**Locating the pressure at which GeO2 (rutile) attains a target change in volume per atom**

Using MACE at the MACE-MPA-0 level, we search for the pressure at which GeO2 (rutile) attains a change in volume per atom of -1.3 %, to within 0.2 %. The settings considered here are limited to 3, 6, 9 and 12 GPa.

At 9 GPa, the first run returns -4.0 %. The value is too low. Since one run alone does not show which way to proceed, a further run is made at 3 GPa, which yields -1.4 %. This value meets the target within the tolerance, and no further calculations are required.